The search concerns 10 crystals of space group F-43m that contain gold, and the goal is a density of 12.068 g/cm³, within 0.300 g/cm³. With r2SCAN in GPAW 26.7.0, the candidates are calculated one at a time. The following table gives the mean atomic mass, known already, for all candidates.

\begin{tabular}{lr}
\hline
candidate & mean atomic mass (u) \\
\hline
Li2AuSb & 83.15 \\
LiAu5 & 165.30 \\
Mg2AuGe & 79.55 \\
Ag2AuSn & 132.85 \\
Na2AuSn & 90.41 \\
Ag2AuGe & 121.34 \\
Au8S & 178.65 \\
Zn2AuGe & 100.09 \\
CdAu5 & 182.88 \\
LiInAuSn & 109.36 \\
\hline
\end{tabular}

In the search that follows, one guide is the trend seen earlier for crystals of space group F-43m that contain gold: where the mean atomic mass is higher, the density is mostly higher as well. For Li2AuSb, the first candidate, the calculation gives 7.793 g/cm³. This is too low, so a crystal with a higher mean atomic mass comes next: Ag2AuSn, with 132.85 u. It gives 11.517 g/cm³. Being too low, the value points to a higher mean atomic mass. Accordingly, LiAu5 (165.30 u) is calculated next, giving 14.222 g/cm³. No further candidate remains whose mean atomic mass lies between 132.85 u and 165.30 u, the range in which the results so far and the rule of the search locate a crystal with 12.068 g/cm³. The best approach to it was made by Ag2AuSn, at 11.517 g/cm³, and the search is concluded.